The goal is to find the pressure at which the change in volume per atom of ZrHfSi2O8 (I-4m2) comes to -4.152 %, give or take 0.300 %. The tool for this is PBEsol, run in ABINIT. Runs were possible at a fixed set of values, namely 5, 10, 15 and 20 GPa.

We start at 5 GPa. The result is -2.100 %.

The first result, from an end of the range, was too high. All remaining settings lie on one side of it. The next choice is 10 GPa. That run returns -3.972 %. That does it. The run at 10 GPa gives -3.972 %, and the target is reached after two runs.